Among 12 films with (010) faces, a crystal with an electron affinity of 4.4 eV, within 0.1 eV, is sought. Candidates are calculated one after the other with LDA in CP2K. The structures used here had been relaxed beforehand with PBEsol. Below, the candidates are listed together with their band gap, known from earlier calculations.

```
candidate       crystal structure    film  band gap (eV)
Ga5InAs6(010)                  Cm  18.2 Å           0.57
V2O5(010)                    Pmmn   5.8 Å           1.40
Si2N2O(010)                Cmc2_1  11.0 Å           3.41
GaHO2(010)                   Pnma   6.0 Å           2.88
Cd2SnO4(010)                 Pbam  10.0 Å           0.62
La2ScInO6(010)             P2_1/c  11.3 Å           2.67
MgSiN2(010)                Pna2_1  12.9 Å           3.00
In3Sb2P(010)                 Imm2   6.7 Å           0.24
CaZrS3(010)                  Pnma   3.7 Å           2.04
ZnGeN2(010)                P2_1/c  15.9 Å           1.63
CsHClF(010)                  Ima2   6.9 Å           4.84
Al6As5P(010)                   Cm   6.0 Å           0.32
```

Among films with (010) faces, a larger band gap has mostly been found together with a smaller electron affinity in earlier results. The choice of the next candidate is guided by this. A first calculation was made for La2ScInO6(010), giving 3.2 eV. The value is too low. The search moves to a smaller band gap. For V2O5(010), with 1.40 eV, the result is 5.5 eV. The linear estimate based on the last two results is a band gap of about 2.01 eV. Since CaZrS3(010), with 2.04 eV, comes nearest among the remaining candidates, it was chosen, and 4.4 eV was found. This crystal is therefore taken to be the one sought, and the search is concluded after three runs.